**Matching a chosen maximum zone-centre phonon frequency without LO shift within crystals with the Heusler structure that contain nickel**

The question is which of 14 crystals with the Heusler structure that contain nickel has a maximum zone-centre phonon frequency without LO shift of 325 cm⁻¹, to within 10 cm⁻¹. The maximum zone-centre phonon frequency without LO shift is calculated for one candidate at a time with PBEsol in VASP 6.6.1. The mean atomic mass is available for all the candidates, as follows.

```
candidate  mean atomic mass (u)
FeNi2Sb                    73.7
TiGaNi2                    58.7
LiNi2Si                    38.1
LuNi2Sn                   102.8
TiAlNi2                    48.1
MnNi2Hg                    93.2
TaAlNi2                    81.3
LiNi2Sn                    60.8
TaGaNi2                    92.0
ZrTiNi2                    64.1
TaNi2Pb                   126.4
Ni2OsSi                    83.9
TaInNi2                   103.3
Al2NiCu                    44.1
```

Among crystals with the Heusler structure that contain nickel, a higher mean atomic mass has mostly gone with a lower maximum zone-centre phonon frequency without LO shift in earlier results. The search uses this as a guide.

Starting with TaNi2Pb: 158 cm⁻¹. That is too low, so a crystal with a lower mean atomic mass is next: TaAlNi2, whose mean atomic mass is 81.3 u. It gives 303 cm⁻¹. Linear estimate from the last two results: a mean atomic mass of about 74.5 u. The closest remaining candidate is FeNi2Sb, at 73.7 u, which gives 200 cm⁻¹. The result for FeNi2Sb moved away from the target, against the rule of thumb, so mean atomic mass is not all that counts. The search goes on. As the result is below the target, the next candidate should have a lower mean atomic mass. Al2NiCu, at 44.1 u, comes out at 318 cm⁻¹. This crystal meets the target of 325 cm⁻¹, so no further candidates need checking.